At which biaxial strain in the (110) plane does the density of CoSi2 (fluorite) reach 4.99 g/cm³, within 0.01 g/cm³? We answer this with PBEsol calculations in GPAW 26.7.0. We can only run the calculations at 0, +1, +2 and +3 %.

At +2 %, the first run gives 4.96 g/cm³. Because stretching a crystal usually lowers its density, a result that is too low calls for a move toward +1 %. That run gives 5.01 g/cm³. Neighbouring settings +1 % and +2 % bracket the target of 4.99 g/cm³. Neither result is close enough. The nearer one is +1 %, with 5.01 g/cm³. A straight line between them meets the target at about +1.4 %.